This section describes a search: at which biaxial strain in the (001) plane does the band gap of Li6HS2I (C2) come to 2.84 eV, within 0.01 eV? The calculations were done with PBEsol+D3, using SIESTA. Keep in mind that calculations can be run only at -3, -1.5, 0, +1.5 and +3 %, so the answer has to be one of these settings.

The first run, at 0 %, gives 2.87 eV. This is too high, and one run does not tell us which way to go, so a second run is made at -3 %. It gives 2.82 eV. Following a straight line through the last two runs leads to roughly -1.8 %. The closest available setting, -1.5 %, yields 2.84 eV. This meets the target of 2.84 eV within the tolerance, so no further runs are needed.